We want the share of Ga replaced by In at which GaAlP2 (R3m) has a band gap of 2.27 eV, give or take 0.01 eV. The runs below use HSE06 in the unnamed plane-wave code. The crystal structures were relaxed beforehand with PBEsol, not with the method used for these values. You can't pick an arbitrary value here. Runs are possible only at 0, 33.3, 66.7 and 100 %.

I started at 66.7 %, which gives 2.13 eV. Too low, but a single run doesn't show the trend. A second run at 0 % gives 2.27 eV. That is within the tolerance, so the search stops here.